To find a mean nearest-neighbour distance of 1.8991 Å within 0.0200 Å among 10 crystals of space group Pnma that contain oxygen, candidates are calculated one at a time with SevenNet-0 in SevenNet. The table gives the known mean atomic mass of each candidate.

```json
[
  {"candidate": "LiCoPO4", "mean atomic mass (u)": 23.0},
  {"candidate": "LaVO3", "mean atomic mass (u)": 47.6},
  {"candidate": "LiScO2", "mean atomic mass (u)": 21.0},
  {"candidate": "ZnSiO3", "mean atomic mass (u)": 28.3},
  {"candidate": "SrHfO3", "mean atomic mass (u)": 62.8},
  {"candidate": "CrHO2", "mean atomic mass (u)": 21.3},
  {"candidate": "Ga2SiO5", "mean atomic mass (u)": 30.9},
  {"candidate": "BiBrO", "mean atomic mass (u)": 101.6},
  {"candidate": "Mg2SiO4", "mean atomic mass (u)": 20.1},
  {"candidate": "NaSbO3", "mean atomic mass (u)": 38.5}
]
```

Among crystals of space group Pnma that contain oxygen, a higher mean atomic mass has mostly gone with a larger mean nearest-neighbour distance in earlier results. The choice is guided by this.

NaSbO3 comes first and gives 2.0713 Å. The value exceeds the target, so LiCoPO4, with a lower mean atomic mass of 23.0 u, comes next and gives 1.6888 Å. The straight line through the last two results reaches the target near a mean atomic mass of 31.5 u. The nearest candidate left is Ga2SiO5 (30.9 u), with 1.7197 Å. The search stopped without a match. A mean atomic mass between 30.9 u and 38.5 u would be expected from the results and the guiding rule, but no candidate left to try falls in that range. The value closest to it was 2.0713 Å, obtained for NaSbO3.